Using GFN1-xTB in tblite, we look for the biaxial strain in the (10-10) plane that brings the density of Si4SnC5 (R3m) to 4.00 g/cm³, allowing a tolerance of 0.01 g/cm³. It should be kept in mind that the calculations were restricted to -1.2, 0, +1.2 and +2.4 %.

At 0 %, the initial run returns 4.15 g/cm³.

The current value is too high, and the physics offers a clear guide here: stretching a crystal usually lowers its density. Following this, the search turns to +2.4 %, where the value is 4.00 g/cm³. The value falls within the tolerance, and the search stops here, having used two runs.